Which of 12 crystals that contain gallium has a band gap of 1.46 eV, within 0.06 eV? Candidates are calculated one at a time with LDA (VWN) using FLEUR. The crystal structures were relaxed with PBEsol before these calculations. Each candidate has a known mean atomic mass. These values are listed here.

| candidate | mean atomic mass (u) |
|---|---|
| Al2GaAs2P (Imm2) | 50.8 |
| AlGaInSb3 (P3m1) | 96.1 |
| AlGaInP3 (P3m1) | 50.7 |
| Ga2SbAs (P-4m2) | 84.0 |
| GaBN2 (R3m) | 27.1 |
| MnGaSe2I (P2/m) | 81.9 |
| GaIn3Sb2As2 (P3m1) | 100.9 |
| GaBPN (P3m1) | 31.4 |
| GaAlP2 (Pm) | 39.7 |
| LiGaSe2 (P-4m2) | 58.7 |
| ScGaIn2N4 (R3m) | 50.0 |
| GaCuO2 (P6_3/mmc) | 41.3 |

Candidates are chosen with one trend in mind. In earlier results for crystals that contain gallium, those with a higher mean atomic mass mostly show a smaller band gap. First, AlGaInSb3 is calculated. It gives 0.00 eV. This lies below the target. Next is Al2GaAs2P, whose mean atomic mass is lower, at 50.8 u. Its result is 1.35 eV. From a straight line through the last two results, the mean atomic mass should be about 47.1 u. ScGaIn2N4, with 50.0 u, is the nearest one left. It gives 1.23 eV. This goes against the rule of thumb. ScGaIn2N4 moved the result away from the target. Factors other than the mean atomic mass play a part. Since the result is too low, the next candidate should have a lower mean atomic mass. We take GaCuO2 (41.3 u) and get 0.99 eV. GaCuO2 did not follow the tendency. Its result is further from the target. The mean atomic mass is not the whole story, and the search goes on. To go up, the next choice is GaBN2, whose mean atomic mass of 27.1 u is lower. It gives 2.80 eV. The linear estimate for the mean atomic mass is about 37.6 u. Of the remaining crystals, GaAlP2 is closest, at 39.7 u. The value is 1.45 eV. The search is complete after six runs. This crystal meets the target.